At which biaxial strain in the (0001) plane does Rb2HfCdSe4 (P-6m2) reach a volume per atom of 36.5 Å³, within 0.1 Å³? PBE calculations in VASP answer this. The search is restricted to the settings -0.75, 0, +0.75 and +1.5 %.

The first run, at 0 %, gives 36.0 Å³. Because stretching a crystal usually gives it more volume, a value that is too low calls for +0.75 %. Result: 36.3 Å³. The last two runs, joined by a straight line, point to about +1.25 %. At +1.5 %, the closest available, the result is 36.5 Å³. The result is close enough to 36.5 Å³, so the search is complete after three runs.